Among 9 sheets that contain nitrogen, we look for one with a minimum direct gap of 1.8 eV within 0.1 eV. r2SCAN+D3(BJ) calculations in VASP 6.6.1 handle one candidate after the other.

The table below shows the mean nearest-neighbour distance of each candidate, as found in earlier calculations.

```
candidate,form,mean nearest-neighbour distance (Å)
B4PN3,5 layers,1.509
ZrIN,2 layers,2.419
BN,single layer,1.444
FeSn2C6N6,single layer,1.347
ZrNCl,single layer,2.338
ZrHf2TiBr4N4,single layer,2.269
ZrBrN,2 layers,2.347
B2AsN,single layer,1.593
AgNO2,single layer,1.469
```

Among sheets that contain nitrogen, a larger mean nearest-neighbour distance mostly goes with a smaller minimum direct gap, according to earlier results. The search uses this to pick candidates.

1. For AgNO2, the first candidate, the calculation yields 2.0 eV.
2. The result exceeds the target. We pick B4PN3, with a larger mean nearest-neighbour distance of 1.509 Å, and obtain 3.3 eV.
3. With B4PN3, the value moves away from the target, which shows that the mean nearest-neighbour distance is not the only factor at work. Since the value is too high, we move to a larger mean nearest-neighbour distance and calculate ZrHf2TiBr4N4 (2.269 Å), which yields 1.8 eV.

The result falls within the tolerance of the target, so this crystal is the one sought, found after three runs.